# Tuning the mean nearest-neighbour distance of SiC (P-6m2) by biaxial strain in the (0001) plane

The study seeks the biaxial strain in the (0001) plane at which SiC (P-6m2) has a mean nearest-neighbour distance of 1.750 Å, within 0.001 Å. We run LDA in CP2K to find it. Runs are available at -1.5, -1, -0.5 and 0 % and at no other setting.

The search begins at 0 %, which gives 1.767 Å.

The value so far is too high. Since stretching a crystal usually moves its atoms apart, the search moves to -1 %, which gives 1.750 Å.

This falls inside the tolerance, and no further run is needed.